Search over pressure for a target density of RbLiTa2O6 (Fm-3m)

Calculations with PET-OMat-S in UPET are used to find the pressure at which the density of RbLiTa2O6 (Fm-3m) comes to 7.23 g/cm³, within 0.02 g/cm³. The runs are limited to 0, 2.5, 5, 7.5 and 10 GPa, and no other settings can be calculated.

A first run was made at 0 GPa, giving 7.06 g/cm³. The value obtained so far is too low. Since pressure raises the density, the next run is made with 2.5 GPa, which gives 7.15 g/cm³.

A straight line through the last two runs reaches the target at about 4.7 GPa. The nearest available setting, 5 GPa, was run next and gave 7.24 g/cm³. The value is accepted, since it falls within the tolerance of the target. The search ends after three runs.

All runs described above are listed below in the order in which they were carried out.

```json
[
  {"pressure (GPa)": 0, "density (g/cm³)": 7.06},
  {"pressure (GPa)": 2.5, "density (g/cm³)": 7.15},
  {"pressure (GPa)": 5, "density (g/cm³)": 7.24}
]
```